For SiC (P6_3mc), the biaxial strain in the (10-10) plane was sought at which the in-plane stress equals −2.722 GPa, within 0.500 GPa. The answer was obtained from PET-MAD-S 1.6 calculations in UPET 0.3.1. Runs can only be carried out at the following settings: -1, -0.5, +0.5 and +1 %.

The search was started at +0.5 %, where 2.484 GPa was obtained. The run so far gave a value that is too high, and more stretching needs more tensile stress. This points towards −0.5 %, which was run next and gave −2.569 GPa. This lies within the tolerance, and the search was stopped after two runs.